To find the share of O replaced by N that gives SiO2 (Ima2) a distance to the site's neighbours of 1.6969 Å (within 0.0004 Å), we ran a series of PBEsol calculations in VASP. Keep in mind that the calculations are available at 0, 4.17, 6.25 and 12.5 % and at no other settings.

At 6.25 %, the result is 1.6981 Å.

The value is above the target. With only one point we cannot tell the direction, so we try 4.17 %, which gives 1.6971 Å.

That meets the target within the tolerance, which ends the search after two runs.